### Sn3PbSe4 (Pm-3m): adjusting share of Se replaced by S to obtain a required Debye temperature

At which share of Se replaced by S does the Debye temperature of Sn3PbSe4 (Pm-3m) reach 241.2 K, within 2.0 K? This is determined here through r2SCAN calculations in VASP. Calculations are available only at the following settings: 0, 25, 50, 75 and 100 %.

The run at 75 % returns 258.2 K.
This is too high. As a single run does not show which direction to take, a second run is made at 50 %. It gives 249.3 K.
From the last two runs, a linear estimate puts the target at approximately 27 %. The nearest setting that can be used is 25 %, which gives 241.8 K.
The target of 241.2 K is met at 25 %, with 241.8 K. The search took three runs.